# Finding a crystal with a given maximum zone-centre phonon frequency without LO shift among crystals of space group R-3m

We seek, among 12 crystals of space group R-3m, a crystal with a maximum zone-centre phonon frequency without LO shift of 640 cm⁻¹. A deviation of 20 cm⁻¹ is accepted. Each candidate is calculated separately with SevenNet-l3i5, using SevenNet 0.13.0. Below, the candidates appear with their known mean atomic mass.

```
candidate    mean atomic mass (u)
ZnPbS2                         84
Zr2Hf2TiO10                    50
InFe6Si                        60
Co6HgSn                        84
SrZnO2                         46
BaPbF4                         70
LiCu3O2                        38
Al4InN5                        29
FePd                           81
Rb2Pb3Bi                      167
Cs3K2AgSb2                    104
Hf5CN4                         96
```

We draw on earlier results for crystals of space group R-3m. In these, a higher mean atomic mass usually comes with a lower maximum zone-centre phonon frequency without LO shift. The search is guided accordingly.

1. A first calculation, for Cs3K2AgSb2, gives a maximum zone-centre phonon frequency without LO shift of 161 cm⁻¹.
2. The result lies below the target. We therefore turn to a crystal with a lower mean atomic mass: LiCu3O2, at 38 u. Its value is 639 cm⁻¹.

This crystal meets the requirement, and the search ends.